The task is to find, among 9 crystals that contain oxygen, one with a maximum zone-centre phonon frequency without LO shift of 417 cm⁻¹, within 20 cm⁻¹. Candidates are calculated one after another with PBEsol in VASP 6.6.1. The mean atomic mass of each candidate is already known and is listed below.

```
candidate  structure  mean atomic mass (u)
AlBiO3      P6_3/mmc                  56.8
RbHSO4        P2_1/c                  26.1
LiLa2TaO6     P2_1/c                  56.2
RbLiTa2O6      Fm-3m                  55.0
K2MoO4        spinel                  34.0
BaTiPbO4        I4mm                  65.2
Ce2YO3         P-3m1                  69.5
Ba2TaRuO6      Fm-3m                  65.3
SiGeSb2O          Cc                  72.0
```

For crystals that contain oxygen, earlier results suggest that the maximum zone-centre phonon frequency without LO shift is mostly lower where the mean atomic mass is higher. We use this as a guide.

First, LiLa2TaO6 is calculated, with a result of 726 cm⁻¹. The result is too high. Going to a higher mean atomic mass leads us to BaTiPbO4 (mean atomic mass 65.2 u), with a result of 521 cm⁻¹. We next take Ce2YO3, whose mean atomic mass of 69.5 u is closest to the linear estimate of 69.8 u from the last two results. It gives 408 cm⁻¹. This crystal meets the target within the tolerance, and no further candidates need to be checked.